I want to find the pressure at which the mean nearest-neighbour distance of RuSi (CsCl type) reaches 2.524 Å, within 0.002 Å, using r2SCAN calculations in VASP. Runs are possible at 0, 3, 6 and 12 GPa and at no other setting.

I started at 3 GPa and got 2.516 Å. Result is too low. From physics, pressure usually brings the atoms closer together. Next I ran 0 GPa, and it gave 2.525 Å. Good enough: the result is within tolerance, and I made two runs in total. Interpolated between the runs, the setting for exactly 2.524 Å is about 0.33 GPa.